For ZnO (wurtzite), the thickness of a film with (10-10) faces is changed until the surface energy comes to 1.192 J/m², within 0.005 J/m². Method: MACE-MPA-0+D3(BJ). Program: MACE 0.3.16. Runs are available only at 5.7, 8.5, 11.4 and 14.2 Å.

Run 1 at 11.4 Å gives 1.209 J/m². This is above the target. To find the direction, a second run is made at 14.2 Å. It gives 1.211 J/m². The last step went the wrong way. The next run is at 8.5 Å, on the other side. It gives 1.195 J/m². This meets the target of 1.192 J/m². No further runs.

Runs, in the order made:

```
thickness (Å)  surface energy (J/m²)
11.4                           1.209
14.2                           1.211
8.5                            1.195
```